**Band gap among crystals of space group R3**

Search across 10 crystals of space group R3. Target band gap: 3.425 eV ± 0.100 eV. Each candidate is run with PBEsol in CP2K. Mean nearest-neighbour distance of the candidates, from earlier calculations:

| candidate | mean nearest-neighbour distance (Å) |
|---|---|
| Mg2HfSnO6 | 2.04 |
| CdCuSn2O6 | 2.09 |
| ScAl2GaSe6 | 2.56 |
| Ti3WPb3O12 | 1.89 |
| Co3IrSi4 | 2.33 |
| MgHfZnSnO6 | 2.02 |
| ScAl2InS6 | 2.45 |
| Sc2AlGaS6 | 2.41 |
| LuAl2BiO6 | 1.98 |
| ScAlGa2O6 | 1.94 |

The choice follows a trend seen before in crystals of space group R3. A larger mean nearest-neighbour distance there mostly means a smaller band gap.

First candidate: CdCuSn2O6. Band gap: 0.000 eV. Result too low. Next candidate Ti3WPb3O12, mean nearest-neighbour distance 1.89 Å, smaller than before. Result 3.449 eV. That matches the target of 3.425 eV, so this crystal is the answer. Search closed after two runs.